At which biaxial strain in the (100) plane does the mean nearest-neighbour distance of Sc3AlGa2N6 (Cm) come to 1.992 Å? We accept results within 0.002 Å. The calculations use PBE in the unnamed plane-wave code. The runs are limited to -0.8, 0, +0.8 and +1.6 %.

We begin with a run at 0 %. It gives 1.987 Å. The result was too low, so the setting had to change. From physics, stretching a crystal usually moves its atoms apart. This points to +0.8 %, which gave 1.995 Å. The settings 0 % and +0.8 % are neighbours. The target of 1.992 Å lies between their results. Neither result is within the tolerance. The closest one is +0.8 %, with 1.995 Å. A straight line between the two results reaches the target at about +0.50 %.